Search among 14 crystals of four elements for a density of 9.476 g/cm³, tolerance 0.300 g/cm³. Each candidate run separately with AM05 in VASP 6.6.1. Mean atomic mass for all candidates, known beforehand:

```
candidate,structure,mean atomic mass (u)
TiCo6Si2Ge4,P-6m2,57.55
Sn3TeSeS,P3m1,99.13
Hf3VWC5,R3m,83.03
ScAlInN3,P3m1,38.13
Zn4Te2SeS,Amm2,78.47
K2LiFeF6,P-3m1,25.50
K2NaBiF6,P4/mmm,42.42
Sc2AlIn2N5,R-3m,41.66
AlNiAgPt,Pmmm,97.16
Al2Ga2InP5,Imm2,46.31
HfTiPb2O6,Fm-3m,73.68
Sr2HfSnO6,C2/m,56.84
Sr2ZrNbO6,P4/mmm,45.54
AlPb2SbO6,P4/mmm,65.91
```

Earlier results on crystals of four elements: mean atomic mass and density mostly rise together. A higher mean atomic mass usually means a higher density. This guides which candidate to try.

Sr2ZrNbO6 first. Result: 5.565 g/cm³.

This is below the target, so a crystal with a higher mean atomic mass is next: HfTiPb2O6, with 73.68 u. It gives 9.504 g/cm³.

This crystal is the one we wanted. Search done after two runs.